### Selecting from crystals of space group P3m1 by elastic constant C33

Which of 12 crystals of space group P3m1 has an elastic constant C33 of 63 GPa, within 10 GPa? We answer this by calculating the elastic constant C33 with SevenNet-l3i5 in SevenNet 0.13.0, one candidate after the other. The table below lists the mean nearest-neighbour distance of every candidate, as known from earlier calculations.

```
candidate	mean nearest-neighbour distance (Å)
TiNbCo8Mo2	2.4573
InCoAu2	2.7555
Cd4Te2SeS	2.7088
Al3CoCu	2.4229
In3AsN2	2.2658
Al7Co4Ag3	2.5318
Si7Sn5	2.5217
AlGaIn2N4	1.9962
TaVMoC3	2.1472
CoNiPt	2.5398
TiCr4CN4	2.0178
Co5Au4Sn3	2.5805
```

The search is guided by a trend seen in earlier results for crystals of space group P3m1. Those with a larger mean nearest-neighbour distance mostly have a lower elastic constant C33.

Our first calculation, for Al3CoCu, gives an elastic constant C33 of 247 GPa. Too high, so we choose a larger mean nearest-neighbour distance. The next candidate is Cd4Te2SeS (2.7088 Å), which gives 66 GPa. Its result is within the tolerance, so the search stops here with this crystal as the answer.